# Screening films that contain phosphorus by electron affinity

The electron affinity of 9 films that contain phosphorus is not yet known. One with 3.97 eV, within 0.05 eV, is wanted. They are calculated one at a time with PBEsol+D3(BJ) in SIESTA 5.4.2. All calculations start from structures relaxed with PBEsol. The candidates and their band gaps from earlier calculations are listed in the table.

| candidate | crystal structure | film | band gap (eV) |
|---|---|---|---|
| Ga2AsP(11-20) | R3m | 7.8 Å | 1.069 |
| In5As2P3(11-20) | R3m | 4.2 Å | 1.722 |
| Ga4InSb4P(010) | Cm | 4.3 Å | 1.192 |
| GaInP2(100) | Pmn2_1 | 8.0 Å | 1.303 |
| Ga2InSb2P(100) | I-4m2 | 4.3 Å | 0.410 |
| Ga3As2P(100) | Pmn2_1 | 5.9 Å | 0.236 |
| GaIn2P3(100) | I-4m2 | 6.1 Å | 0.351 |
| In5Sb3AsP(11-20) | R3m | 4.5 Å | 1.401 |
| AlP(11-20) | wurtzite | 13.5 Å | 1.657 |

Earlier results on films that contain phosphorus give a trend. Where the band gap is larger, the electron affinity is mostly smaller. The choice of candidate follows it. The search starts with AlP(11-20). The result is 3.89 eV. This is below the target. A candidate with a smaller band gap is needed, and In5Sb3AsP(11-20) (1.401 eV) is chosen. It gives 3.53 eV. The rule of thumb fails for In5Sb3AsP(11-20), since the result moved away from the target. More than the band gap plays a role. The search goes on. Because the result is too low, Ga2AsP(11-20) is calculated next. Its band gap of 1.069 eV is smaller, and it yields 4.00 eV. This crystal meets the target of 3.97 eV. The search stops here.